The aim is to identify, among 16 films with (001) faces, a crystal whose electron affinity is 3.7 eV to within 0.1 eV. Candidates are calculated one after another with PBEsol using GPAW. Earlier calculations give the following values of mean nearest-neighbour distance for the candidates.

| candidate | crystal structure | film | mean nearest-neighbour distance (Å) |
|---|---|---|---|
| BaSe(001) | rock salt | 6.6 Å | 3.171 |
| TiO2(001) | rutile | 7.4 Å | 1.868 |
| Ca3AsN(001) | Pnma | 6.7 Å | 2.409 |
| NaBr(001) | rock salt | 14.8 Å | 2.937 |
| TeO2(001) | P4_32_12 | 5.6 Å | 1.891 |
| Na4ZnCdS4(001) | I222 | 5.4 Å | 2.574 |
| RhSbS(001) | P2_13 | 12.0 Å | 2.405 |
| NaMoF6(001) | Fm-3m | 4.2 Å | 1.927 |
| TiGe2O6(001) | C2/c | 5.2 Å | 1.792 |
| ScInN2(001) | I4_1/amd | 6.8 Å | 2.201 |
| Hf3Si2O10(001) | – | 8 Å, Si at the surface | 1.824 |
| ZrSiO4(001) | I4_1/a | 7.8 Å | 1.741 |
| KNa2I3(001) | – | 10 Å, Na at the surface | 3.280 |
| Ba2PbSe3(001) | – | 9 Å, Ba at the surface | 3.085 |
| PbSe(001) | rock salt | 15.2 Å | 2.930 |
| SnSe(001) | rock salt | 14.9 Å | 2.839 |

The search draws on a tendency seen in earlier results for films with (001) faces, where those with a larger mean nearest-neighbour distance mostly have a smaller electron affinity.

The first calculation, for TiO2(001), yields 4.1 eV. The value is above the target. Next comes a crystal with a larger mean nearest-neighbour distance: ScInN2(001), at 2.201 Å. Its result is 3.7 eV. As the result falls within the tolerance, this crystal is the one the search was for.